## Which strain along [1-100] under uniaxial stress gives Nb2MoN3 (P-6m2) the wanted transverse strain

Here is how I found the strain along [1-100] under uniaxial stress at which Nb2MoN3 (P-6m2) has a transverse strain of -0.41 %, to within 0.08 %. All runs were done with PBEsol in VASP. The settings open to us are -3, -1.5, +1.5 and +3 %, and no other values can be run.

The first setting was +3 %, with a result of -0.74 %. Since the value was too low and a crystal that is stretched in one direction usually shrinks across it, the sensible next step was -1.5 %. It gave 0.41 %. From a linear estimate based on the last two runs, the target should lie near +1.7 %, so I went to the nearest available setting, +1.5 %, and got -0.38 %. Since this lies within the tolerance, the search was complete after three runs.